Among 12 films with (001) faces, one with an ionisation energy of 8.7 eV, within 0.2 eV, was sought. Candidates were calculated one after another with HSE06 in the unnamed code.

The table below records the mean nearest-neighbour distance of each candidate, taken from earlier calculations.

| candidate | crystal structure | film | mean nearest-neighbour distance (Å) |
|---|---|---|---|
| CuWO4(001) | P2/c | 10.0 Å | 1.82 |
| Sr2NF(001) | Fd-3m | 5.3 Å | 2.48 |
| Ba2CuP2O8(001) | C2/m | 6.6 Å | 1.73 |
| Li2O(001) | Pnma | 11.7 Å | 1.89 |
| Ba2SrS3(001) | Immm | 13.2 Å | 3.03 |
| SrGeF6(001) | Fm-3m | 12.6 Å | 1.87 |
| NbGaO4(001) | P2/c | 12.4 Å | 1.89 |
| TaGaO4(001) | P2/c | 9.9 Å | 1.89 |
| AlSiP3(001) | Pnma | 9.1 Å | 2.24 |
| Sr5TeSe4(001) | I4/m | 6.3 Å | 3.10 |
| Ca2PN3(001) | Cmce | 5.6 Å | 1.86 |
| Ag2SeO4(001) | Fddd | 12.5 Å | 1.85 |

Earlier data on films with (001) faces linked a larger mean nearest-neighbour distance with a lower ionisation energy in most cases. This relation, limited to films with (001) faces, directed the search.

For Ca2PN3(001), the first candidate, the result was 4.6 eV.

Since the value fell short of the target, CuWO4(001) was chosen for its smaller mean nearest-neighbour distance of 1.82 Å. Its result was 8.7 eV.

This was the crystal sought, and the search for 8.7 eV ended after two runs.